This brief seeks the pressure that brings the density of W4Te3S5 (Pm) to 9.42 g/cm³ within 0.03 g/cm³, using SevenNet-0+D3(BJ) in SevenNet 0.13.0. Calculations are restricted to 0, 1, 2, 3 and 4 GPa, with no values in between.

First run: 8.97 g/cm³ at 1 GPa. So far the value is too low. It is known that pressure raises the density. Accordingly, 2 GPa is tried next and gives 9.15 g/cm³.

Moving on in the same direction to 4 GPa gives 9.44 g/cm³. That is close enough to 9.42 g/cm³, and the search finishes here.